# A target minimum direct gap in films with (110) faces

Take 8 films with (110) faces. We're looking for a minimum direct gap of 0.8 eV, to within 0.1 eV. We compute one candidate at a time, with RPBE in SIESTA.

Each candidate has a known mean nearest-neighbour distance from earlier calculations. They are listed below.

```
candidate,crystal structure,film,mean nearest-neighbour distance (Å)
ZrSiO4(110),I4_1/amd,4.7 Å,1.75
AlN(110),zinc blende,10.8 Å,1.87
KNaAu2(110),P4/mmm,5.3 Å,3.15
Sn4PbTe5(110),I4/mmm,12.9 Å,3.07
BSb(110),zinc blende,3.7 Å,2.23
SiGeO4(110),I4_1md,4.3 Å,1.77
TiO2(110),–,"8 Å, O at the surface",1.84
LuN(110),rock salt,10.1 Å,2.26
```

Here is a useful trend. Among films with (110) faces, when the mean nearest-neighbour distance is larger, the minimum direct gap is mostly smaller. Earlier results show this. We follow it.

The first run is TiO2(110), and it gives 2.6 eV.

Too high. So next we want a larger mean nearest-neighbour distance. That's Sn4PbTe5(110), at 3.07 Å. It gives 0.8 eV.

That is within the tolerance of the target. So we have found it, after two runs.